### Which of the sheets that contain tin has the wanted electron affinity

The task is to find which of 10 sheets that contain tin has an electron affinity of 3.226 eV, within 0.100 eV. The electron affinity is calculated for one candidate at a time, with PBE+D3(BJ) in the unnamed plane-wave code.

The following table gives the mean nearest-neighbour distance of every candidate, as found in earlier calculations.

| candidate | form | mean nearest-neighbour distance (Å) |
|---|---|---|
| ZrSnS4 | 2 layers | 2.5570 |
| TiSn3SeS7 | 2 layers | 2.5027 |
| SnSeS | 3 layers | 2.6423 |
| TiSnS4 | single layer | 2.4727 |
| ZnSn2O3 | 2 layers | 2.0765 |
| TiPtSnSe6 | 3 layers | 2.5471 |
| PtSnS4 | single layer | 2.4297 |
| SnO | 3 layers | 2.2430 |
| MgSn2O3 | single layer | 2.1168 |
| GeSn2Se6 | single layer | 2.6187 |

Since earlier results for sheets that contain tin show that a larger mean nearest-neighbour distance mostly comes with a larger electron affinity, we choose the next candidate with this in mind. SnSeS is calculated first, and its electron affinity is 5.284 eV. That is too high, so the next candidate should have a smaller mean nearest-neighbour distance: SnO, with 2.2430 Å, which gives 3.780 eV. Taking the last two results as points on a straight line places the target at a mean nearest-neighbour distance near 2.0959 Å. With 2.0765 Å, ZnSn2O3 is the nearest remaining candidate. It gives 3.294 eV. We have therefore found the crystal in question and can stop here.